### The lattice parameter a of ZrRu2MoN2 (P4mm) as a function of pressure

At which pressure does the lattice parameter a of ZrRu2MoN2 (P4mm) reach 2.958 Å, within 0.001 Å? I answer this question with calculations using LDA in VASP 6.6.1. The available data are limited to the settings 0, 2, 4, 6 and 8 GPa.

I started the search at 0 GPa, where the value comes out as 2.964 Å. The search has so far produced a value that is too high. As pressure usually shortens the lattice parameters, the setting to try next is 2 GPa. Its result is 2.958 Å. With this result inside the tolerance, no further runs are needed. The search took two runs.